We want to know at which strain along [110] under uniaxial stress the band gap of BaSnO3 (cubic perovskite) reaches 0.541 eV, within 0.010 eV. We answer this with PBE+rVV10L calculations in VASP. Runs are available at -1.5, -0.75, 0, +0.75 and +1.5 % and at no other settings.

At 0 %, the starting point, the calculation yields 0.458 eV.

That is below the target. To learn which way to go we need a second point, and at -1.5 % the result is 0.537 eV. That is within the tolerance, and the search stops here, after two runs in total.